### Determination of the share of Hf replaced by Sn at which HfS2 (single layer) attains a target lattice parameter a

It was to be determined at which share of Hf replaced by Sn the lattice parameter a of HfS2 (single layer) comes to 3.644 Å within 0.002 Å. Calculations were performed with VASP 6.6.1 at the PBEsol level. Runs are available at 0, 25, 50, 75 and 100 % only.

At 0 %, a value of 3.591 Å was obtained in the first run.

A value below the target was obtained in the first run, which used a setting at one end of the range. The search is therefore continued on the one remaining side, with 50 %. The result is 3.628 Å.

A linear estimate from the two most recent runs gives about 72 %. Since 75 % is the nearest available setting, it was used. The result was 3.638 Å.

Drawing a straight line through the last two points yields about 90 % for the target. The next run was therefore performed at 100 %, giving 3.644 Å.

The target of 3.644 Å is thus met within the tolerance, and the search is ended after four runs.